### Shear modulus as the selection criterion among crystals of the CsCl type

This search looked for a shear modulus of 33 GPa, within 2 GPa, among 10 crystals of the CsCl type. The shear modulus was computed candidate by candidate with CHGNet 0.3.0 in the chgnet package.

Values of volume per atom for all candidates were available from earlier calculations and are tabulated below.

```
candidate  volume per atom (Å³)
VRu                       13.68
AlRu                      13.48
ZnAg                      16.14
LuMg                      25.97
ScAg                      20.42
ZnAu                      16.30
ZnCu                      12.95
VMn                       11.92
LiPb                      22.55
AlIr                      13.72
```

The choice of candidates followed a trend seen in earlier results for crystals of the CsCl type: where the volume per atom was larger, the shear modulus was mostly lower.

For VRu, the first candidate, the result was 20 GPa. Since the value fell short of the target, VMn was chosen for its smaller volume per atom of 11.92 Å³. Its result was 33 GPa. With this result inside the tolerance, the crystal was identified and no further candidates were examined. The search used two runs.